Question: at which biaxial strain in the (001) plane does the in-plane stress of In2O3 (Ia-3) reach −3.11 GPa, within 0.60 GPa? Calculations with PBEsol in Quantum ESPRESSO 7.5 answer it. Runs are available only at -2.4, -1.2, +1.2 and +2.4 %.

At +2.4 %, the first run gives 5.42 GPa. So far the value is too high. The search moves to +1.2 % because more stretching needs more tensile stress. Result: 2.79 GPa. A straight line through the two latest runs meets the target at about −1.5 %. At −1.2 %, the nearest setting, the run gives −2.97 GPa. This is within the tolerance. The search ends.